# Solution: choosing the biaxial strain in the (001) plane that gives Ti2BrN2Cl (Pmm2) its wanted maximum zone-centre phonon frequency without LO shift

For Ti2BrN2Cl (Pmm2), find the biaxial strain in the (001) plane at which the maximum zone-centre phonon frequency without LO shift comes to 612.26 cm⁻¹ within 4.00 cm⁻¹. Each run is a calculation with PBE+D3(BJ) in VASP. Runs can be done only at -1.5, -0.75, 0, +0.75 and +1.5 %.

Run one is made at 0 % and gives 646.41 cm⁻¹. One run cannot tell which way lowers the value, so the next is at -0.75 %. It gives 665.04 cm⁻¹. The straight line through the last two points meets the target near +1.37 %. Next, then, is +1.5 %, with 610.78 cm⁻¹. The search therefore ends here, after three runs, with a result close enough to 612.26 cm⁻¹.